# Biaxial strain in the (100) plane required for a given volume per atom in BiVO4 (I4_1/amd)

The biaxial strain in the (100) plane at which BiVO4 (I4_1/amd) attains a volume per atom of 14.683 Å³, within 0.030 Å³, is sought through calculations with r2SCAN in VASP. The computed data cover only the settings -1.6, -0.8, 0, +0.8 and +1.6 %.

Run one, at 0 %, gives 14.367 Å³. It is known that stretching a crystal usually gives it more volume. As the value obtained so far is too low, +1.6 % is chosen next and yields 14.680 Å³. This is within the tolerance of the target, and the search ends.